## Finding the strain along [010] under uniaxial stress that gives Fe6Co5Ni (Pmmm) a chosen uniaxial stress

The aim here is a uniaxial stress of 1.7 GPa for Fe6Co5Ni (Pmmm), to within 0.2 GPa, by adjusting the strain along [010] under uniaxial stress. Each trial is a calculation with PBE in the unnamed plane-wave code. The calculations can only be carried out at a fixed set of settings, namely -1.6, -0.8, +0.8 and +1.6 %.

Starting at -1.6 %, the calculation returns -2.1 GPa.

With the current result too low, physics offers a clear hint: more stretching needs more tensile stress. Following that hint, the search moves to -0.8 %, which gives -1.0 GPa.

Drawing a straight line through the two most recent results points to about +1.16 %. We take the closest setting, +0.8 %, and get 0.9 GPa.

A straight line through the last two runs reaches the target at about +1.47 %. The nearest available setting is +1.6 %, which gives 1.7 GPa.

With this, the target of 1.7 GPa is met within the tolerance, and no further runs are needed.

A summary of all these runs, in the order in which they were made, is given in the table.

```
strain (%)  uniaxial stress (GPa)
-1.6                         -2.1
-0.8                         -1.0
0.8                           0.9
1.6                           1.7
```